Finding the pressure that gives BaFe2As2 (I4/mmm) a chosen lattice parameter a

For BaFe2As2 (I4/mmm) we are looking for the pressure that gives a lattice parameter a of 3.8477 Å, with a tolerance of 0.0050 Å. The calculations use PET-MAD-S 1.6 in UPET. Keep in mind that runs are possible only at 0, 5, 10 and 20 GPa, and at no other setting.

The first run is at 10 GPa, and it gives 3.8778 Å.

The value so far is too high. We know that pressure usually shortens the lattice parameters, so the next setting should be on the side this points to. That is 20 GPa, and it gives 3.8443 Å. That falls within the tolerance, so we are done.